Finding the biaxial strain in its plane that gives WSe2 (single layer) the right mean nearest-neighbour distance

To settle which biaxial strain in its plane yields a mean nearest-neighbour distance of 2.5315 Å for WSe2 (single layer), within 0.0006 Å, a series of PBEsol calculations was run in CP2K. Because runs can only be performed at -0.5, 0, +0.5 and +1 %, the question comes down to choosing among these settings.

To begin with, a run at -0.5 % gives 2.5274 Å.
So far the result is too low. Physics offers a guide here: stretching a crystal usually moves its atoms apart. Following that hint, the next run uses +0.5 % and yields 2.5332 Å.
On a linear estimate, the target lies at about +0.21 %. The nearest setting that can be used is 0 %, and it gives 2.5303 Å.
In the end no setting hits the mark. The neighbouring settings 0 % and +0.5 % give results that bracket the target of 2.5315 Å, yet neither falls within the tolerance. The closer of the two is 0 %, at 2.5303 Å, and a straight line between the two results would reach the target at roughly +0.21 %.